### Target ionisation energy among films with (11-20) faces that contain tellurium

The aim is to find, among 8 films with (11-20) faces that contain tellurium, a crystal whose ionisation energy is 5.5 eV within 0.1 eV. Each candidate is calculated in turn with LDA in SIESTA 5.4.2. Before these calculations, the structures were relaxed with PBEsol.

The table below gives the band gap of each candidate. All values come from earlier calculations.

```
candidate         crystal structure    film  band gap (eV)
MgTe(11-20)                wurtzite   4.6 Å          3.098
PtTeS(11-20)                   P3m1   3.8 Å          0.721
Zn4CdTe5(11-20)                 R3m   4.3 Å          2.534
AlInTeC(11-20)                  R3m   5.8 Å          0.302
Zn4TeSe2S(11-20)               P3m1   8.0 Å          2.157
YCuTe2(11-20)                  P3m1   8.6 Å          1.100
Mg2TeS(11-20)                  P3m1   6.4 Å          2.629
Cd2TeSe(11-20)                 P3m1  11.1 Å          1.327
```

Earlier results are available for films with (11-20) faces that contain tellurium. They show that the ionisation energy mostly rises with the band gap, so a larger band gap points to a higher ionisation energy. This guides the selection.

1. The first calculation, for AlInTeC(11-20), gives 4.7 eV.
2. The value lies below the target. The next choice is Zn4TeSe2S(11-20), with a larger band gap of 2.157 eV. It gives 5.8 eV.
3. A straight line through the last two results puts the target at a band gap of about 1.651 eV. Of the remaining candidates, Cd2TeSe(11-20) comes nearest, with 1.327 eV. It gives 5.6 eV.

This crystal meets the target within the tolerance. The search is complete.